Calculations with PET-OMAD-S in UPET 0.3.1 are used to determine the strain along [0001] under uniaxial stress at which Li2Zn2AlSb (R3m) attains a volume per atom of 18.198 Å³, to within 0.020 Å³. Only the settings -1, 0, +1 and +2 % are open to calculation, which means that the value in question has to be located within this fixed set.

A first calculation at 0 % yields 18.232 Å³.

It is known that stretching a crystal usually gives it more volume. With the current value too high, this fixes the side on which the search must continue, and the run with -1 % returned 18.142 Å³. Although the results for -1 % and 0 %, which are neighbours among the available settings, bracket 18.198 Å³, neither falls within the tolerance, and the search closes without success. The closer result belongs to 0 %, at 18.232 Å³, and a linear interpolation places the target at roughly -0.4 %.